Tuning the lattice parameter a of Re (hcp) by pressure

Goal: find the pressure that brings the lattice parameter a of Re (hcp) to 2.722 Å within 0.002 Å, using PET-OMAD-S calculations in UPET 0.3.1. Runs are available only at 0, 5, 10 and 15 GPa.

My first setting was 0 GPa, which gives 2.751 Å.

The value so far is too high. Since pressure usually shortens the lattice parameters, I moved to 5 GPa, which gave 2.737 Å.

A linear estimate from the last two points puts the target near 10.4 GPa. I ran the closest setting, 10 GPa, and got 2.722 Å.

That is within tolerance, so I stopped there.